# Which of the crystals of space group P-4m2 meets the mean nearest-neighbour distance requirement

Among 11 crystals of space group P-4m2, we look for one whose mean nearest-neighbour distance equals 2.58 Å within 0.03 Å. VASP calculates the mean nearest-neighbour distance at the vdW-DF-cx level for one candidate at a time.

Below, the table shows the mean atomic mass already available for all candidates.

| candidate | mean atomic mass (u) |
|---|---|
| MnFe2Co2Ni7 | 58 |
| GeSiC2 | 31 |
| Fe2Ni3Au3 | 110 |
| Co3Ni3CuPt | 76 |
| Hg2PbP2 | 134 |
| SiGe3 | 61 |
| Zn2PbP2 | 80 |
| Ge3C | 57 |
| FeCo3Ni3Pt | 75 |
| HgPbTe2 | 166 |
| Cd2PbP2 | 99 |

Among crystals of space group P-4m2, those with a higher mean atomic mass mostly have a larger mean nearest-neighbour distance, according to earlier results. We use this to choose the next candidate. We start with Hg2PbP2, which gives 2.80 Å. Too high. The next choice is Cd2PbP2, with a lower mean atomic mass of 99 u, and it returns 2.79 Å. Above target. Next comes FeCo3Ni3Pt, with a lower mean atomic mass (75 u), and the result is 2.47 Å. A linear estimate places the target at about 83 u in mean atomic mass, so we run Zn2PbP2, whose mean atomic mass of 80 u is nearest. The result is 2.60 Å. The result lies within the tolerance, so this is the crystal we look for, found after four runs.